CsCN (Amm2): finding the thickness of a film with (010) faces that gives the wanted minimum direct gap

At what thickness of a film with (010) faces does the minimum direct gap of CsCN (Amm2) come to 5.109 eV within 0.010 eV? I determined this with r2SCAN+D4 calculations in the unnamed plane-wave code. The available runs cover 8.6, 11.5, 14.4 and 17.2 Å and nothing in between.

My first calculation is at 14.4 Å. It gives 5.175 eV. The result lies above the target. I do not yet know which way to go, so I try 11.5 Å, which gives 5.281 eV. The last step went the wrong way, so I try 17.2 Å, on the other side. It gives 5.109 eV. This lies close enough to the target of 5.109 eV, and I stopped after three runs.